# Finding the share of I replaced by Br that gives WAsI (Pm) a target mean nearest-neighbour distance

At which share of I replaced by Br does the mean nearest-neighbour distance of WAsI (Pm) come to 2.58 Å, within 0.01 Å? This is determined here with r2SCAN+D3(BJ) calculations carried out in VASP 6.6.1. The calculations are possible at the settings 0, 25, 50, 75 and 100 % and at no others.

The search begins at 100 %, where the result is 2.56 Å. With the first run at an extreme setting and its value too low, all remaining choices lay on one side. Of these, 75 % was taken next. Its result was 2.58 Å. This result lies close enough to the target, so no further runs are needed.